Computational search for a given band gap in crystals that contain zinc

The band gap of 12 crystals that contain zinc is computed candidate by candidate at the PBE+D3(BJ) level in SIESTA 5.4.2 until a value of 1.14 eV within 0.07 eV is obtained. Structural relaxation was performed separately, using PBE, before the properties were computed. The candidates are listed below together with their known mean atomic masses.

| candidate | structure | mean atomic mass (u) |
|---|---|---|
| Mg2Zn2TeS3 | Pmm2 | 50.4 |
| MgZnO2 | Pmn2_1 | 30.4 |
| ZnS | P6_3mc | 48.7 |
| MgZn6Se7 | R3m | 69.2 |
| MgZn4O5 | R-3m | 36.6 |
| MgZn3O4 | Amm2 | 35.6 |
| Mg3ZnO4 | R-3m | 25.3 |
| MgZn3Si2Sn2N8 | C2 | 39.1 |
| Zn4CdTeS4 | R3m | 63.0 |
| Mg2Zn2TeSe3 | Fmm2 | 68.0 |
| ZnS | R3m | 48.7 |
| Zn2Cd2TeS3 | Pmm2 | 72.4 |

In previous results for crystals that contain zinc, the mean atomic mass and the band gap tend to move in opposite directions, so a higher mean atomic mass is taken to indicate a smaller band gap when candidates are selected.

1. A value of 1.55 eV is obtained for MgZn3Si2Sn2N8, the first candidate.
2. As the result is too high, ZnS (R3m) is calculated next, its mean atomic mass of 48.7 u being higher. It yields 2.31 eV.
3. Against the rule of thumb, ZnS (R3m) gives a value further from the target. The mean atomic mass is therefore not the only relevant factor, and further candidates are examined. As the result is too high, Zn2Cd2TeS3 is calculated next, its mean atomic mass of 72.4 u being higher. It yields 0.52 eV.
4. A linear estimate from the last two results puts the target near a mean atomic mass of 64.2 u. The nearest remaining candidate, Zn4CdTeS4, with 63.0 u, yields 0.29 eV.
5. The result for Zn4CdTeS4 moves away from the target, contrary to the rule of thumb, indicating that mean atomic mass alone does not determine the outcome. The search is continued. As the result is too low, Mg2Zn2TeS3 is calculated next, its mean atomic mass of 50.4 u being lower. It yields 1.16 eV.

This result is within the tolerance, so this crystal was identified as the one sought.